We want to find the pressure at which NbS2 (P6_3/mmc) has a lattice parameter a of 3.26 Å, to within 0.01 Å. The calculations are done with rev-vdW-DF2 in CP2K. For this question, only the settings 0, 2, 4, 6 and 8 GPa are open to us in the runs.

We start at 0 GPa and obtain 3.34 Å. Known from physics: pressure usually shortens the lattice parameters. With the current value too high, the search moves to 4 GPa and obtains 3.30 Å. A straight line through the two latest points gives about 8.0 GPa. We run the nearest available setting, 8 GPa, and get 3.26 Å. The target is reached within the tolerance after three runs, and the search is complete.